## YTaO4 (P2/c): strain along [100] under uniaxial stress for a specified volume per atom

Goal: a volume per atom of 12.66 Å³ for YTaO4 (P2/c), within 0.01 Å³, set by strain along [100] under uniaxial stress. All runs are PBE calculations in VASP. Runs are possible only at -0.8, 0, +0.8 and +1.6 %.

A first calculation at 0 % yields 12.60 Å³.

The current value is too low, and stretching a crystal usually gives it more volume. The search therefore moves to +1.6 %. The result there is 12.67 Å³.

The result lies within the tolerance, and no further runs are needed.

Exactly 12.66 Å³ corresponds to roughly +1.371 %, by interpolation between the runs.